This search looked for a crystal among 11 crystals that contain selenium with a density of 7.9 g/cm³, within 0.2 g/cm³. The density was computed one candidate at a time, with SevenNet-l3i5+D3(BJ) in SevenNet. The known mean atomic mass of the candidates is listed in the next table.

```
candidate           mean atomic mass (u)
Mo3Se2S4 (P1)                         64
SnSb2Te2Se2 (R3m)                    111
W2Se3S (P-6m2)                       106
Bi5SbTe5Se4 (Cm)                     141
Li2CdGeSe4 (I-42m)                    64
SrHfSe3 (P4mm)                       101
Mg7Se2S5 (I-4m2)                      35
WMo2Se2S4 (Cm)                        74
Ga4Te2SeS (P3m1)                      81
HgSe (zinc blende)                   140
KNa3Se2 (P-4m2)                       44
```

Earlier results showed a trend for crystals that contain selenium: those with a higher mean atomic mass mostly had a higher density. This guided which candidate was tried.

First, Li2CdGeSe4 was calculated, giving a density of 4.5 g/cm³. To bring the value up, a candidate with a higher mean atomic mass was needed. The choice was SnSb2Te2Se2, at 111 u, and its result was 6.4 g/cm³. The value was too low. The next candidate therefore had a higher mean atomic mass: HgSe, with 140 u, which gave 7.8 g/cm³. This was the crystal that was being looked for, so the search ended.